At which biaxial strain in the (100) plane does the volume per atom of LuYSi2O7 (C2/m) reach 12.684 Å³, within 0.008 Å³? Runs with PBEsol in VASP answer this. Only the settings -1.5, -1, -0.5 and 0 % are available for calculation, and no values in between can be run.

Starting at 0 %, the result is 12.752 Å³. It is known that stretching a crystal usually gives it more volume. Because the current value is too high, the next run used -1 % and obtained 12.641 Å³. Drawing a straight line through the last two results puts the target near -0.61 %. The run at -0.5 %, the nearest setting, gives 12.689 Å³. This is within the tolerance. The search is complete after three runs.